**Finding the pressure at which AlBN2 (P-3m1) reaches a target volume per atom**

The task is to find the pressure at which AlBN2 (P-3m1) has a volume per atom of 11.4 Å³, to within 0.1 Å³. Calculations with PET-OMAD-S+D3(BJ), performed in UPET 0.3.1, provide the answer. Runs are available at 0, 1.5, 3, 4.5 and 6 GPa and at no other settings.

The first run, at 0 GPa, gives 12.1 Å³. It is known that pressure lowers the volume per atom. With the present value too high, the search therefore continues with 3 GPa, and the result is 11.1 Å³.

A linear estimate from the last two runs places the target near 2.1 GPa. We therefore run at 1.5 GPa, the closest setting available, and obtain 11.4 Å³. This agrees with the target of 11.4 Å³ within the tolerance, which concludes the search after three runs.